Among 13 crystals that contain arsenic, we look for one whose density comes to 4.342 g/cm³, allowing 0.100 g/cm³. The density is obtained with PW91 in GPAW, candidate by candidate.

The table below lists the mean atomic mass of each candidate, which is already known.

| candidate | structure | mean atomic mass (u) |
|---|---|---|
| GaInAs2 | P-4m2 | 83.6 |
| GaAuAsP | P3m1 | 93.1 |
| In4SbAs3 | P-43m | 100.7 |
| OsAs2 | Pnnm | 113.4 |
| AlAs | wurtzite | 51.0 |
| GaIn3SbAs3 | Amm2 | 95.1 |
| Li2AsPSe4 | P1 | 54.5 |
| YScAs2 | P4/mmm | 70.9 |
| AlBAs2 | R3m | 46.9 |
| GaAl3As4 | P-43m | 56.3 |
| GaAlAs2 | R3m | 61.6 |
| Al2Ga4As5P | Cm | 61.5 |
| Ga3AlAs4 | P-43m | 67.0 |

Earlier results for crystals that contain arsenic show that those with a higher mean atomic mass mostly have a higher density. This trend guides the choice of candidates.

A first calculation, for GaAuAsP, yields a density of 6.758 g/cm³. With the last value too high, Ga3AlAs4 is taken next, as its mean atomic mass (67.0 u) is lower. The calculation yields 4.675 g/cm³. Fitting a straight line to the last two results gives about 62.8 u as the mean atomic mass for the target. With 61.6 u, GaAlAs2 is the nearest candidate left, and it comes out at 4.320 g/cm³. Here the target of 4.342 g/cm³ is met, and the crystal in question has been found after three runs.